The aim is to find the biaxial strain in the (001) plane that brings the density of GeO2 (rutile) to 6.44 g/cm³ within 0.02 g/cm³. We calculate this with LDA in CP2K 2026.2. We compute this quantity only at -2, -1, 0, +1 and +2 %.

At +1 %, the calculation yields 6.29 g/cm³. The value so far is too low. Since stretching a crystal usually lowers its density, the next run uses −1 %, which gives 6.47 g/cm³. We place the next run at 0 %, between −1 % and +1 %, whose results bracket the target, and obtain 6.38 g/cm³. The neighbouring settings −1 % and 0 % bracket the target of 6.44 g/cm³, yet both results lie outside the tolerance. Setting −1 % comes closest at 6.47 g/cm³. Linear interpolation between the two places the target near −0.7 %.